## Search over share of Cl replaced by Br for the target maximum atomic spin moment of CrCl3 (single layer)

For CrCl3 (single layer), we vary the share of Cl replaced by Br and calculate the maximum atomic spin moment with PW91 in SIESTA until it meets 3.12 μB, within 0.01 μB. The search is limited to the settings 0, 16.7, 66.7, 83.3 and 100 %.

A first run at 16.7 % returns 3.03 μB.

Too low, and with only one run the right direction is unclear, so we probe 66.7 %, which returns 3.10 μB.

From a linear estimate on the last two points, the target lies at about 81 %. The run at the nearest setting, 83.3 %, gives 3.12 μB.

The target of 3.12 μB is met within the tolerance, so no further run is needed.